**A target density of states near the Fermi level among crystals that contain tungsten**

Using VASP and r2SCAN, the density of states near the Fermi level of 11 crystals that contain tungsten is calculated one candidate at a time until a value of 0.201 states/eV per atom within 0.030 states/eV per atom is found. The calculations were performed on structures relaxed in advance with PBEsol. Values of mean atomic mass, already known, are tabulated for the candidates below.

| candidate | mean atomic mass (u) |
|---|---|
| NbWSi2Ge2 (Cm) | 80 |
| W2MoSi6 (I4/mmm) | 70 |
| WMo (Cmmm) | 140 |
| W2Mo (Fmmm) | 155 |
| Ba2CuWO6 (Fm-3m) | 62 |
| TiW (P2_1/m) | 116 |
| W3Mo2 (C2/m) | 149 |
| HfWO4 (P4/mmm) | 71 |
| MnW (CsCl type) | 119 |
| Al5CoW2 (P4/mmm) | 70 |
| TiWSi2Ge2 (C2) | 72 |

For crystals that contain tungsten, earlier results indicate that the density of states near the Fermi level is mostly higher where the mean atomic mass is higher. Candidates are chosen accordingly.

For NbWSi2Ge2, the first candidate, a density of states near the Fermi level of 0.253 states/eV per atom is obtained. As the last value lies above the target, TiWSi2Ge2, with a lower mean atomic mass of 72 u, follows. It yields 0.366 states/eV per atom. The value obtained for TiWSi2Ge2 moved in the wrong direction, so the mean atomic mass alone does not decide the outcome. Further candidates are calculated. With the result too high, Ba2CuWO6 is calculated next, as its mean atomic mass of 62 u is lower. The value obtained is 0.209 states/eV per atom. The crystal sought is thereby found, and no further candidates are examined.